Tuning the volume per atom of In3Au2Pd2Sn (Amm2) through the strain along [001] under uniaxial stress

The aim is to find the strain along [001] under uniaxial stress at which In3Au2Pd2Sn (Amm2) has a volume per atom of 18.94 Å³, to within 0.01 Å³. The runs use LDA in VASP. The choice is limited to -1.2, 0, +1.2 and +2.4 %. Settings in between can't be run.

The first run, at 0 %, gives 18.90 Å³. So far the result is too low. We know that stretching a crystal usually gives it more volume. That points to +1.2 %, which gives 18.94 Å³. That matches 18.94 Å³ within the tolerance, so no more runs are needed.